The task is to find which of 14 crystals that contain gallium reaches a longitudinal speed of sound of 5.1 km/s ±0.1 km/s. Candidates are run one by one with PET-OMat-S in UPET.

Each candidate's mean nearest-neighbour distance, from earlier calculations:

\begin{tabular}{lr}
\hline
candidate & mean nearest-neighbour distance (Å) \\
\hline
GaTlBi2 (P3m1) & 2.8661 \\
Al2Ga4As5N (Pm) & 2.2961 \\
AlGa3Co4 (Im-3m) & 2.4889 \\
Ga2Co (P4/mmm) & 2.5064 \\
AlGa2TlP4 (Pm) & 2.4076 \\
AlGaAu (half-Heusler) & 2.6468 \\
AlGaSbAs (R3m) & 2.5411 \\
AlGa2In2As5 (Cm) & 2.5189 \\
Ga7Sb4P3 (R3m) & 2.5023 \\
Ga3InHg2Se8 (C2) & 2.5051 \\
AlGaIn2SeS5 (P1) & 2.4707 \\
Ga2SnTe (I-42d) & 2.7019 \\
LaGa5Ir (P4/mmm) & 2.7475 \\
ScGa3C3 (P6\_3/mmc) & 2.1025 \\
\hline
\end{tabular}

Going by past results for crystals that contain gallium, those with a larger mean nearest-neighbour distance mostly show a lower longitudinal speed of sound, and the candidate is chosen accordingly.

Starting with ScGa3C3: 7.2 km/s.

Above the target. A larger mean nearest-neighbour distance is tried with AlGaIn2SeS5 (2.4707 Å), which gives 4.9 km/s.

Linear estimate: the target sits at a mean nearest-neighbour distance near 2.4387 Å. Of the remaining candidates, AlGa2TlP4 (2.4076 Å) is closest, giving 5.2 km/s.

It matches 5.1 km/s, which ends the search after three runs.